**Which biaxial strain in the (001) plane gives NiCu4PdSn2 (Pmm2) the wanted volume per atom**

At what biaxial strain in the (001) plane does the volume per atom of NiCu4PdSn2 (Pmm2) reach 14.45 Å³, within 0.02 Å³? Calculations with MACE-MPA-0 in MACE 0.3.16 answer the question. The calculations could be run only at -3, -2, -1 and 0 %.

The search begins at -1 %, which gives 14.32 Å³.

So far the value is too low. Physics tells us that stretching a crystal usually gives it more volume. That points the search toward 0 %. The run there gives 14.45 Å³. This result is close enough to the target of 14.45 Å³. The search is over after two runs.